## Tuning the density of W2Mo (Cmme) through the biaxial strain in the (001) plane

Which biaxial strain in the (001) plane brings the density of W2Mo (Cmme) to 16.699 g/cm³, give or take 0.030 g/cm³? The answer comes from LDA calculations in VASP. No values are stored for settings other than 0, +1.2, +2.4 and +3.6 %.

The first run, at +1.2 %, gives 16.453 g/cm³.

The value so far is too low. Since stretching a crystal usually lowers its density, the next run uses 0 %, which gives 16.679 g/cm³.

This is within the tolerance, so the search ends here.